The question here is at which strain along [1-100] under uniaxial stress the volume per atom of Re (hcp) reaches 14.779 Å³, to within 0.010 Å³. We answer it with PBE calculations in CP2K. Only a fixed set of settings is available for the runs, namely -1.6, -0.8, 0, +0.8 and +1.6 %.

To start, we try 0 %, which gives 14.870 Å³.

The result so far is too high. Since stretching a crystal usually gives it more volume, the next setting should lie on the side that corrects this, so we ran -1.6 %, which gave 14.772 Å³.

This meets the target within the tolerance, and the search stops here. All together, two runs were made.